At which strain along [010] under uniaxial stress does TaW12Mo (P-1) attain a density of 18.526 g/cm³, within 0.010 g/cm³? PBEsol calculations in the unnamed plane-wave code address this. We considered exclusively the values 0, +1, +2 and +3 %.

Starting from +3 %, the result is 18.445 g/cm³.

Physical reasoning sets the next step: stretching a crystal usually lowers its density. As the value is too low, the search continues at +2 % and obtains 18.524 g/cm³. This lies within the tolerance of the target, so the search ends after two runs.